Out of 17 crystals of space group P3m1, I looked for one with a band gap of 1.02 eV, within 0.09 eV. Each candidate was calculated in turn using LDA in ABINIT 10.8.3. The table below lists the mean nearest-neighbour distance of each candidate, taken from earlier calculations.

```json
[
  {"candidate": "Al3BN4", "mean nearest-neighbour distance (Å)": 1.745},
  {"candidate": "Cd2HgTeS2", "mean nearest-neighbour distance (Å)": 2.538},
  {"candidate": "InAuSb2", "mean nearest-neighbour distance (Å)": 2.670},
  {"candidate": "ScAlB2N4", "mean nearest-neighbour distance (Å)": 1.654},
  {"candidate": "ScAlGaN3", "mean nearest-neighbour distance (Å)": 2.084},
  {"candidate": "AlInB2N4", "mean nearest-neighbour distance (Å)": 1.660},
  {"candidate": "Ga5InN6", "mean nearest-neighbour distance (Å)": 1.937},
  {"candidate": "Al4GaInN6", "mean nearest-neighbour distance (Å)": 1.896},
  {"candidate": "InB2PN2", "mean nearest-neighbour distance (Å)": 1.657},
  {"candidate": "Si5Ge", "mean nearest-neighbour distance (Å)": 2.340},
  {"candidate": "SnSeS", "mean nearest-neighbour distance (Å)": 2.620},
  {"candidate": "ZrSeS", "mean nearest-neighbour distance (Å)": 2.573},
  {"candidate": "Cd2HgS3", "mean nearest-neighbour distance (Å)": 2.498},
  {"candidate": "AlInAs2", "mean nearest-neighbour distance (Å)": 2.479},
  {"candidate": "Mg3ZnO4", "mean nearest-neighbour distance (Å)": 1.950},
  {"candidate": "Ga3AsP2", "mean nearest-neighbour distance (Å)": 2.346},
  {"candidate": "Al2InN3", "mean nearest-neighbour distance (Å)": 1.904}
]
```

Among crystals of space group P3m1, previous results show that the band gap is mostly smaller where the mean nearest-neighbour distance is larger, so the choice was guided by the mean nearest-neighbour distance.

The calculation for Cd2HgS3, the first candidate, gives 0.26 eV. The result falls short of the target, so Si5Ge was chosen for its smaller mean nearest-neighbour distance (2.340 Å). It gives 0.41 eV. The last two results give a linear estimate of about 1.697 Å for the mean nearest-neighbour distance. Among those left, AlInB2N4 comes nearest at 1.660 Å, and its result is 1.01 eV. Since this is within the tolerance, the search ended here with the crystal that was being looked for, having needed three runs.